A target change in volume per atom for In2SbP (P3m1) and the pressure that yields it

The task is to find the pressure at which In2SbP (P3m1) has a change in volume per atom of -3.2 %. A deviation of 0.2 % is allowed. Each run uses LDA in GPAW 26.7.0. Only a fixed set of settings is available. These are 1, 2, 3 and 4 GPa.

A first run at 4 GPa gives -6.0 %.

The first run sits at one end of the available settings. Its value is too low. Settings on one side remain to be tried. Next comes 2 GPa, with a result of -3.2 %. This result matches -3.2 % within the tolerance. So the search is complete.